At which pressure does Mg2C3 (Pnnm) reach a refractive index at 193 nm of 1.179, within 0.010? This is answered with r2SCAN calculations in VASP. Only the settings 0, 3, 6 and 12 GPa are available for calculation.

A first calculation at 3 GPa gives 1.197. This is above the target. Since one run gives no direction, a second is made at 12 GPa. The result is 1.021. The target is bracketed by the runs at 3 GPa and 12 GPa. The run at 6 GPa yields 1.173. The deviation from 1.179 is within the tolerance. In total, the search took three runs.